The aim was to find, among 10 crystals that contain cadmium, one whose minimum direct gap is 1.891 eV to within 0.080 eV. I used PBE in CP2K and calculated one candidate at a time. For the structures I relied on a prior relaxation with rev-vdW-DF2.

The table below gives the known mean atomic mass of every candidate.

```
candidate  structure  mean atomic mass (u)
HfCdCl6         R-3m                  63.0
CdSnO2          P4mm                  65.8
ZnCdGe2O4         Cm                  48.4
TiCdCl6         R-3m                  46.6
CdPtCl6         R-3m                  65.0
CdSn5O6         P4mm                  66.8
CdGe2SnO4         Cm                  55.0
CdPbO2          P4mm                  87.9
CdMoTeO6     P-42_1m                  48.0
CdSn3O4         P4mm                  66.6
```

For crystals that contain cadmium, earlier results indicate that a higher mean atomic mass mostly goes with a smaller value of minimum direct gap, and I chose the candidates with this in mind.

My first calculation was for CdGe2SnO4. The result is 1.145 eV. The result lies below the target, so the next candidate was TiCdCl6, with a lower mean atomic mass of 46.6 u. Its result is 1.887 eV. This is the crystal sought, with a value that matches 1.891 eV within the tolerance.